Which strain along [100] under uniaxial stress brings the band gap of Sr2HfSnO6 (P4/m) to 3.34 eV, within 0.01 eV? Calculations with PBE in GPAW can answer this. Calculations can only be run at the following settings: -0.8, 0, +0.8 and +1.6 %.

At +0.8 %, the calculation gives 3.28 eV. The value is below the target. Since one point does not indicate the direction, I tried −0.8 % next, which gave 3.37 eV. Linearly, the target would be reached at about −0.27 %. The nearest setting available is 0 %, and it yields 3.34 eV. The result is within the tolerance, which ends the search after three runs.